# Finding the thickness of a film with (100) faces that gives NbVO5 (Pmn2_1) the wanted minimum direct gap

The goal is a minimum direct gap of 2.482 eV for NbVO5 (Pmn2_1), within 0.030 eV. We change the thickness of a film with (100) faces and calculate the minimum direct gap with PBE, using Quantum ESPRESSO. The available settings are 3.7, 5.6, 7.4 and 9.3 Å. No other values can be used.

The first run is at 5.6 Å. It gives 2.298 eV. This falls short of the target. One point is not enough to choose a direction. At 9.3 Å we get 1.843 eV. The last step went the wrong way. So we try 3.7 Å, on the other side. This gives 2.479 eV. The result is within the tolerance. The search is done.